Calculations with PBE+D3(BJ) in VASP 6.6.1 are used to find at which pressure the lattice parameter c of NbCl4 (C2/m) comes to 8.102 Å, within 0.010 Å. Runs could be performed at 0, 0.5, 1 and 2 GPa and at no other settings.

At 0 GPa, the first run yields 8.191 Å.

The value so far was too high. Since pressure usually shortens the lattice parameters, the next run moved to 1 GPa, which gave 8.048 Å.

The last two runs, joined by a straight line, point to about 0.62 GPa. The closest available setting, 0.5 GPa, gives 8.108 Å.

That result is within the tolerance, and no further runs were needed.